This record follows a search through 15 crystals that contain chlorine for a band gap of 3.57 eV, within 0.20 eV. Each candidate is calculated in turn with LDA, using FLEUR. The structures used here are not relaxed with the same method. They were relaxed earlier with r2SCAN+D3(BJ).

For all candidates the mean atomic mass is already known. It is listed here.

```
candidate            mean atomic mass (u)
HgCl (I4/mmm)                       118.0
CdCl2 (R-3m)                         61.1
Y2Bi2SbCl (P3m1)                    125.5
Cs2CdCl2F2 (P4/mmm)                  69.6
AgBiPCl (R3m)                        95.8
BiSCl (Pnma)                         92.2
LiCl (I4/mmm)                        21.2
HgCl (CsCl type)                    118.0
CaMg2Cl6 (C2/m)                      33.5
ZnCd2Cl6 (P-3m1)                     55.9
YCl (R-3m)                           62.2
Y2Bi2PCl (P3m1)                     110.4
Bi2S2ICl (Pmn2_1)                   107.4
Bi2Se2ICl (Pmn2_1)                  123.0
ScCl3 (R-3)                          37.8
```

We rely on a trend seen in earlier results for crystals that contain chlorine. Those with a higher mean atomic mass mostly have a smaller band gap.

The search begins with AgBiPCl, and the result is 0.44 eV. Too low. Moving to a lower mean atomic mass, the search takes CaMg2Cl6, at 33.5 u, which returns 4.76 eV. A linear estimate from the last two results points to a mean atomic mass of about 50.7 u. The closest candidate left is ZnCd2Cl6, at 55.9 u. It gives 3.32 eV. Since the value falls short of the target, ScCl3 was taken next because of its lower mean atomic mass of 37.8 u. The result is 3.48 eV. The search therefore ends with this crystal.